Band gap of crystals that contain aluminium: search for a target value

Target: a band gap of 1.1 eV, within 0.1 eV. Candidates: 12 crystals that contain aluminium. Method: PW91 in SIESTA, one candidate per run. The crystal structures had been relaxed with r2SCAN before these calculations.

For all candidates the mean atomic mass is available in advance:

```
candidate          mean atomic mass (u)
AlGaS3 (Cc)                          39
AlGa3As2P2 (Cm)                      56
MgAl2N2F2 (F-43m)                    21
AlGa3In2N6 (P31m)                    46
Al2O3 (R-3c)                         20
AlGa3SbAsP2 (Pm)                     62
Al2InN3 (Cmc2_1)                     35
AlGaBN3 (P3m1)                       25
InAlN2 (P-6m2)                       42
LaAlO3 (I4/mcm)                      43
InAlN2 (I-42d)                       42
InAlN2 (Pna2_1)                      42
```

Earlier results show that band gaps of crystals that contain aluminium mostly fall as their mean atomic masses rise. The choice of candidates follows this. InAlN2 (I-42d) is calculated first and gives 1.6 eV. The result exceeds the target. The next candidate has a higher mean atomic mass: AlGa3In2N6 (46 u), which gives 1.4 eV. A linear estimate from the last two results gives a mean atomic mass of roughly 52 u. The closest remaining candidate is AlGa3As2P2 (56 u), with a result of 1.1 eV. With this result the target of 1.1 eV is met. This is the crystal sought.